Biaxial strain in the (10-10) plane and the mean nearest-neighbour distance of SiC (P3m1)

The goal is the biaxial strain in the (10-10) plane at which SiC (P3m1) has a mean nearest-neighbour distance of 1.893 Å, to within 0.002 Å. Runs use PBEsol in VASP. The calculations can be run at -2.4, -1.2, 0, +1.2 and +2.4 % and at no other settings.

A first run at 0 % yields 1.886 Å. Stretching a crystal usually moves its atoms apart. With the value so far too low, the search continues at +2.4 %, which yields 1.894 Å.

This matches the target of 1.893 Å within tolerance. The search stops after two runs. Exactly 1.893 Å would need about +2.10 %, interpolated from the runs.